Which biaxial strain in the (001) plane brings the strain normal to the plane of ZrCu (Cm) to 1.4 %, within 0.1 %? Calculations with PET-OMAD-S, done in UPET 0.3.1, settle this. Calculations can be done at -1, -0.5, +0.5 and +1 % and at no other setting.

The search starts at +0.5 %. The result is −0.6 %.

The value so far is too low. Since a crystal that is stretched in a plane usually gets thinner across it, the next setting is −1 %. It gives 1.4 %. This matches 1.4 % within the tolerance. The search stops after two runs.